### Screening single layers for a target ionisation energy

The goal was to identify which of 13 single layers has an ionisation energy of 5.182 eV to within 0.100 eV. For this purpose, the ionisation energy was calculated with LAK in VASP, one candidate after another. The table below lists the band gap of each candidate, as known from earlier calculations.

```
candidate   band gap (eV)
LiIO4               3.419
SrBiO2F             1.913
GaS                 3.006
Sc2Ge2S5            1.574
Hf2TiSe3S3          0.933
W3MoTe8             1.103
InS                 2.161
BiBr3               3.484
SrBiTe2F            0.832
SnSe2               1.414
SrBiSe2F            1.185
GeBiSbTe4           0.996
AlS                 2.350
```

The choice of candidates was guided by earlier results for single layers, in which a larger band gap mostly goes together with a higher ionisation energy.

The first candidate, SrBiSe2F, gives an ionisation energy of 5.473 eV. As the value lies above the target, the search continued with GeBiSbTe4, which has a smaller band gap of 0.996 eV and gives 5.161 eV. With agreement within the tolerance, this crystal is the one sought, found after two runs.